The aim of this search is the share of Si replaced by Sb that brings the lattice parameter a of Ti3TaSi8 (Amm2) to 7.351 Å within 0.010 Å. All runs use SevenNet-0 in SevenNet. For this question I am limited to the settings 0, 4.17, 6.25 and 12.5 %, and I cannot place runs between them.

My first calculation was at 4.17 %. The result is 7.201 Å.
The value is below the target, and with a single point I cannot tell which way to move. I tried 6.25 % next and got 7.222 Å.
The direction was right, but the step was too short. The next run, further on at 12.5 %, gives 7.356 Å.
With that, the target of 7.351 Å is met within the tolerance, after three runs in total.
To reach exactly 7.351 Å, the interpolated setting would be about 12.27 %.